# Screening of crystals of space group P-4m2 by formation energy

This section searches 11 crystals of space group P-4m2 for a formation energy of −2.121 eV/atom, with a tolerance of 0.080 eV/atom. Each candidate is calculated in turn with revPBE using SIESTA 5.4.2.

Earlier calculations provide the volume per atom for all candidates. These values are collected below.

| candidate | volume per atom (Å³) |
|---|---|
| InAlN2 | 13.369 |
| Al2CuPt2Ir | 17.484 |
| CoNi3PdPt3 | 13.589 |
| ScInN2 | 15.739 |
| HfMoN2F2 | 11.389 |
| HfTiN2F2 | 11.099 |
| Ba3Sr3Sn2S2 | 40.586 |
| Al2PN | 15.341 |
| SiGe3 | 23.987 |
| Al2Ni2CuIr | 15.639 |
| ZrHfO4 | 11.688 |

Among crystals of space group P-4m2, a larger volume per atom mostly goes with a higher formation energy, according to earlier results. The search makes use of this.

The calculation for Al2PN, taken first, yields −0.737 eV/atom. Too high a value calls for a smaller volume per atom, so HfTiN2F2 (11.099 Å³) follows. It gives −2.175 eV/atom. This crystal matches the target −2.121 eV/atom, so the search stops here after two runs.